## Matching a wanted electronic permittivity within crystals that contain cadmium

The goal is a crystal with an electronic permittivity of 5.5. A deviation of up to 0.1 is accepted. There are 9 crystals that contain cadmium to choose from. We calculate them one by one with AK13 in VASP. The geometries come from an earlier relaxation with r2SCAN. The minimum direct gap of each candidate is known from earlier calculations. The values are listed below.

| candidate | structure | minimum direct gap (eV) |
|---|---|---|
| CdCuAgSiS4 | I-4 | 1.969 |
| CdCu2SiSeS3 | Cm | 1.814 |
| CdSiO3 | R-3 | 3.669 |
| LiCdAgSiS4 | I-4 | 3.199 |
| CdSnO3 | R-3 | 2.463 |
| HfCdO3 | R-3 | 4.497 |
| Ca2CdO3 | P-3m1 | 3.860 |
| NaCdAgSiS4 | I-4 | 3.216 |
| CdCN2 | R-3m | 4.106 |

Earlier work on crystals that contain cadmium shows a trend. A larger minimum direct gap mostly comes with a lower electronic permittivity. The next candidate is chosen with this in mind. The first candidate is LiCdAgSiS4. Its electronic permittivity comes out at 4.4. The value falls short of the target. A smaller minimum direct gap is called for. CdCuAgSiS4 has 1.969 eV and gives 5.6. This crystal meets the target of 5.5. No more candidates need testing.